This entry documents a search among 10 crystals that contain tantalum for a Fermi velocity of 3.95 ×10⁵ m/s (tolerance 0.10 ×10⁵ m/s), evaluating candidates individually with PW91 in GPAW. Structural relaxation was carried out separately, with PBE, before the properties were computed. Listed below is the mean atomic mass of each candidate, which is known beforehand.

\begin{tabular}{lrr}
\hline
candidate & structure & mean atomic mass (u) \\
\hline
TaRu2W & Pmmm & 141.73 \\
TaVN2 & P3m1 & 64.98 \\
TaNbAsP & Imm2 & 94.94 \\
TaNbRu2 & Pmmm & 119.00 \\
TaCu & P4/mmm & 122.25 \\
TiTaSi2 & Cmmm & 71.25 \\
TaIr & P4/mmm & 186.58 \\
TaMoN & R3m & 96.97 \\
TiTaRu2 & P4/mmm & 107.74 \\
TaVC & P3m1 & 81.30 \\
\hline
\end{tabular}

Earlier results for crystals that contain tantalum show that those with a higher mean atomic mass mostly have a higher Fermi velocity. This guides the choice of the next candidate. The search starts with TaIr, which gives 6.28 ×10⁵ m/s. The value is above the target. Next comes a crystal with a lower mean atomic mass: TaNbRu2, at 119.00 u. Its result is 3.98 ×10⁵ m/s. The result is close enough to 3.95 ×10⁵ m/s, so this is the crystal that was looked for. The search took two runs.